Finding the biaxial strain in the (100) plane that gives MnFePt6 (P4/mmm) the right strain normal to the plane

At what biaxial strain in the (100) plane does MnFePt6 (P4/mmm) arrive at a strain normal to the plane of −1.85 %, give or take 0.20 %? The search below answers this with PET-OMat-S calculations in UPET 0.3.1. Because runs can only be performed at -1.6, -0.8, +0.8 and +1.6 %, the question comes down to choosing among these settings.

Starting at +0.8 %, the calculation returns −0.99 %. So far the result is too high. Physics offers a guide here: a crystal that is stretched in a plane usually gets thinner across it. Following that hint, the next run uses +1.6 % and yields −1.97 %. This result is close enough to the target of −1.85 %, and the search stops.